**The pressure at which Pd (fcc) reaches a target density**

The question was at which pressure the density of Pd (fcc) comes to 12.276 g/cm³, within 0.050 g/cm³. We answered it with EAM calculations in LAMMPS. No setting other than 0, 5, 10, 15 and 20 GPa is accessible to the calculations.

The initial run at 0 GPa resulted in 12.005 g/cm³.

So far the result is too low. It is known that pressure raises the density. The search therefore moves to 5 GPa. There the value is 12.299 g/cm³. This meets the tolerance. In total, the search required two runs.